For BaSrHf2O6 (Imm2), we search for the shear strain between [100] and [010] that brings the minimum direct gap to 3.77 eV, within 0.01 eV. Each run uses PBEsol in GPAW. Only the settings 0, +1.12, +2.25 and +3.38 % are available for a run, and the search stays within them.

We start at +2.25 % and obtain 3.83 eV.

Too high, and with only one run we cannot yet choose a direction. At +1.12 %, the second run yields 3.89 eV.

A linear estimate from the last two runs puts the target near +3.4 %. We run the nearest available setting, +3.38 %, and obtain 3.76 eV.

This lies within the tolerance, so the search stops after three runs.